Finding the thickness of a film with (0001) faces that gives Fe2Ni (P-3m1) a set mean nearest-neighbour distance

Find, with EAM in LAMMPS 22 Jul 2025, the thickness of a film with (0001) faces that gives Fe2Ni (P-3m1) a mean nearest-neighbour distance of 2.4162 Å within 0.0010 Å. The search is restricted to the settings 4.9, 7.4, 9.8 and 12.3 Å.

The run at 12.3 Å comes out at 2.4250 Å.

Since the first run, at an end setting, already gave a value that is too high, only one side is left. Next: 9.8 Å, giving 2.4158 Å. The target of 2.4162 Å is met within the tolerance, and the search stops here.